The strain along [0001] under uniaxial stress needed for a set mean nearest-neighbour distance of GaInP2 (R3m)

Goal: the strain along [0001] under uniaxial stress at which GaInP2 (R3m) has a mean nearest-neighbour distance of 2.4616 Å, within 0.0005 Å. Calculations with GFN1-xTB in tblite. Only 0, +0.5, +1 and +1.5 % are available as settings.

Run 1, at 0 %, gives 2.4520 Å. Because stretching a crystal usually moves its atoms apart and the current value is too low, +1 % is tried next. It gives 2.4581 Å. By a linear estimate the target lies at about +1.57 %. Next run at +1.5 %, the nearest setting: 2.4613 Å. This lies within tolerance. No further runs are needed.